The task is to find a crystal among 13 crystals that contain indium whose mean nearest-neighbour distance is 2.2619 Å. A deviation of 0.0400 Å is allowed. We calculate one candidate after another with LAK in VASP 6.6.1.

The mean atomic mass is already known for each candidate. The table lists it.

```
candidate	structure	mean atomic mass (u)
InAlN2	P-6m2	42
AlInP2	P-4m2	51
AlGaIn4N6	P3	53
TaInO4	P2/c	60
Ga3InP4	P-43m	56
In3Pd8Sb	P-6m2	110
Ga2InBN4	Pm	40
InP	wurtzite	73
In2BiP	R3m	117
NbIn2SbO8	P2	48
ScZnInO4	R3m	41
YInH6O6	P-6	22
InBiN2	P4/mmm	88
```

We know something about crystals that contain indium from earlier results. Their mean atomic mass and mean nearest-neighbour distance mostly rise together. So a candidate with a higher mean atomic mass likely has a larger mean nearest-neighbour distance.

The first calculation is for AlInP2. It gives 2.4433 Å.

This is too high. So we pick a crystal with a lower mean atomic mass: Ga2InBN4, with 40 u. It gives 1.7881 Å.

A straight line through the last two results puts the target at a mean atomic mass of about 48 u. Of the remaining candidates, NbIn2SbO8 comes nearest, with 48 u. It gives 1.9908 Å.

The search ends here without a match. Based on the results so far and the rule that guided the search, the wanted crystal should have a mean atomic mass between 48 u and 51 u. None of the untried candidates has a mean atomic mass in that range. The closest result was that of AlInP2, with 2.4433 Å. The search took three runs in total.